Among crystals that contain aluminium, one with the right shear modulus

One by one, 11 crystals that contain aluminium can be calculated with PBE in VASP. The question is which of them has a shear modulus of 26.4 GPa, within 2.0 GPa. Earlier calculations supply one number per candidate, the formation energy:

```
candidate      structure  formation energy (eV/atom)
Na2AlInSi4O12         C2                     -2.5624
Al5P4N              Imm2                     -0.6542
ScAlInN3           P-3m1                     -0.8439
Al3InSbAs2P         Pmm2                     -0.3498
Al2GaAsN2           Imm2                     -0.6638
Al2PN             Pmc2_1                     -0.8331
YAlN2               R-3m                     -1.2439
AlInSbAs              Pm                     -0.2065
ScAlN2               R3m                     -1.3894
Al2GaSb2As          Imm2                     -0.2294
Al3BiSbP            P3m1                     -0.1449
```

A pattern from earlier results for crystals that contain aluminium helps here: those whose formation energy is higher mostly have a shear modulus that is lower.

First up is Al3InSbAs2P, which gives 34.3 GPa. The result lies above the target. We move to a crystal with a higher formation energy, AlInSbAs (-0.2065 eV/atom), and get 25.8 GPa. This is the crystal the search was looking for, found after two runs.